This search seeks the biaxial strain in the (100) plane for which the mean nearest-neighbour distance of Ni3Ru7 (Amm2) equals 2.5668 Å within 0.0030 Å. All runs are r2SCAN calculations in VASP. Only the settings -1.6, -0.8, 0, +0.8 and +1.6 % are available for calculation.

The search starts at -0.8 %, which gives 2.5404 Å. The search has so far given a value that is too low. We used the fact that stretching a crystal usually moves its atoms apart to choose the next setting. That setting is +0.8 %. The result is 2.5666 Å. This is within the tolerance. The search is complete.